### Tuning the change in volume per atom of ZrSi2PbO8 (Pmmm) by pressure

Here we look for the pressure at which the change in volume per atom of ZrSi2PbO8 (Pmmm) equals -2.1 %, within 0.2 %, based on PET-MAD-S 1.6 calculations in UPET 0.3.1. Runs are available only at the following settings: 2.5, 5, 7.5 and 10 GPa.

At 7.5 GPa, the starting point, the result is -3.2 %.

The value is below the target, and a single run cannot tell the direction. A second run at 10 GPa gives -4.2 %.

The last two runs, joined by a straight line, give an estimate of about 4.8 GPa. The next run therefore goes to 5 GPa, the nearest available setting, giving -2.2 %.

That is within the tolerance of the target, so the search ends after three runs in total.